# Finding the biaxial strain in the (010) plane at which MgHfSi2O7 (C2) has the desired mean nearest-neighbour distance

The question is at which biaxial strain in the (010) plane the mean nearest-neighbour distance of MgHfSi2O7 (C2) reaches 1.712 Å, within 0.001 Å. I answered it with PET-MAD-S 1.6 calculations in UPET. Calculations can only be done at -2.4, -1.2, 0, +1.2 and +2.4 %.

The first run is at -1.2 % and gives 1.699 Å. So far the value is too low. The next setting follows from the fact that stretching a crystal usually moves its atoms apart, which points to +1.2 %. Its result is 1.707 Å. The straight line through the two most recent points crosses the target at about +2.7 %. Running at +2.4 %, the nearest option, gives 1.712 Å. That result is within the tolerance of the target, which ends the search.